**Finding a crystal with a given shear modulus among crystals that contain germanium**

Which of 14 crystals that contain germanium has a shear modulus of 50 GPa, within 3 GPa? We calculate the shear modulus for one candidate at a time, with SevenNet-l3i5 in SevenNet 0.13.0. Earlier calculations give the formation energy of each candidate. The table lists them.

| candidate | structure | formation energy (eV/atom) |
|---|---|---|
| MgGeAs2 | Pna2_1 | -0.280 |
| Mg4SiGe2SnO12 | P1 | -2.082 |
| Ge3SnTe2Se2 | Pm | -0.202 |
| Ru4Si3Ge | Pm | -0.509 |
| Hf2Co4Si3Ge | Amm2 | -0.713 |
| ZrGe3Sn4 | P3m1 | 0.148 |
| ZnAg2GeSe2S2 | Fmm2 | -0.334 |
| NbSi4Ge6Sn | C222 | 0.217 |
| ZrHfGe2O8 | I-4 | -2.547 |
| PdIrGe | P4/nmm | -0.270 |
| La2MnCoSiGe | Pmm2 | -0.581 |
| MnPtGe | P6_3/mmc | -0.335 |
| Si3Ge3N8 | R3 | -0.518 |
| CoIrSi2Ge2 | R-3m | -0.304 |

We draw on earlier results for crystals that contain germanium. In these, a higher formation energy mostly means a lower shear modulus. That steers the choice.

First we calculate ZrHfGe2O8. We get 84 GPa.

We need a lower value, so we move to a higher formation energy. Mg4SiGe2SnO12 has -2.082 eV/atom and gives 49 GPa.

The answer is Mg4SiGe2SnO12. It gives 49 GPa, after two runs in total.